At what shear strain between [001] and [110] does Al (fcc) reach a mean nearest-neighbour distance of 2.8012 Å, to within 0.0020 Å? Calculations with r2SCAN in GPAW 26.7.0 answer this. Only the settings 0, +1.12, +2.25 and +3.38 % are available for runs.

The search begins with a run at 0 %, giving 2.8248 Å. The first setting tried sits at the edge of the range, and the result was too high. Only settings on one side are left to try. +2.25 % comes next and yields 2.8025 Å. That is close enough to the target of 2.8012 Å, and the search stops after two runs.